The task is to find the pressure that brings the density of AuPd2 (Cmcm) to 15.2 g/cm³, within 0.1 g/cm³. Each run uses EAM in LAMMPS 22 Jul 2025. Only the settings 0, 2, 4 and 8 GPa are available for this search.

The first run, at 4 GPa, gives 15.0 g/cm³. The current value is too low. It is known that pressure raises the density. This points the search to 8 GPa, and the run there gives 15.3 g/cm³. This meets the target of 15.2 g/cm³ within the tolerance, so no further run follows. Between the runs, interpolation gives about 6.67 GPa for exactly 15.2 g/cm³.